## Searching crystals of three elements for a target effective electron mass

Using CP2K 2026.2 with PBE+D4, we calculate the effective electron mass of 10 crystals of three elements one at a time, until one reaches 0.57 mₑ within 0.02 mₑ. The table below lists the band gap for each candidate, as known from earlier calculations.

```
candidate	band gap (eV)
KAg3Cl4 (Pm-3m)	1.12
Ca3SbN (Pm-3m)	0.34
GaInSe2 (P6_3mc)	0.37
Mg5ZnO6 (Cmmm)	2.50
Rb3NaBr4 (Pm-3m)	3.74
BaSr2Cl6 (P-6)	4.72
La2Se2S (P-6m2)	1.03
MgZnSe2 (R3m)	1.54
Ba2SrCl6 (P-62m)	4.52
ZnSiN2 (R3m)	0.92
```

For crystals of three elements, earlier results mostly pair a larger band gap with a larger effective electron mass. Candidates are picked with this in mind.

For Mg5ZnO6, the first candidate, the result is 0.30 mₑ. The value lies below the target. Next is BaSr2Cl6, whose band gap of 4.72 eV is larger, and it gives 0.56 mₑ. This crystal is the one sought, so the search ends after two runs.